Goal for TiMo (R-3m): find the pressure that gives a Fermi velocity of 4.13 ×10⁵ m/s, to within 0.01 ×10⁵ m/s. Runs are done in VASP 6.6.1 at the revTPSS level. The crystal structures were relaxed beforehand with r2SCAN. Calculations are limited to 0, 1.5, 3 and 6 GPa.

First run at 1.5 GPa: 4.16 ×10⁵ m/s. The value is above the target. To learn the direction, 6 GPa is tried next and gives 4.27 ×10⁵ m/s.

On a linear estimate the target lies at about 0.3 GPa. The closest setting that can be run is 0 GPa: 4.13 ×10⁵ m/s. Close enough to 4.13 ×10⁵ m/s. Stopped after three runs.

The table gives every run from this search, in order of execution.

<table>
<tr><th>pressure (GPa)</th><th>mean Fermi velocity (×10⁵ m/s)</th></tr>
<tr><td>1.5</td><td>4.16</td></tr>
<tr><td>6</td><td>4.27</td></tr>
<tr><td>0</td><td>4.13</td></tr>
</table>